## Tuning the minimum direct gap of Si5GeN8 (R-3m) by pressure

This memo reports a search for the pressure at which Si5GeN8 (R-3m) has a minimum direct gap of 2.61 eV, to within 0.01 eV. All runs use PBE in CP2K 2026.2. All geometries come from an earlier relaxation with PBEsol. Runs are available only at 0, 3, 6, 9 and 12 GPa.

Starting at 0 GPa yields 2.45 eV.

Too low at the extreme setting means every candidate left lies on one side of it. The next run uses 3 GPa and returns 2.50 eV.

A straight line through the last two runs reaches the target at about 9.6 GPa. The nearest available setting is 9 GPa, which gives 2.58 eV.

From the last two points, a linear estimate places the target at about 11.2 GPa. The run at 12 GPa, the closest setting, returns 2.62 eV.

The result meets the target (2.61 eV) within tolerance. Search complete.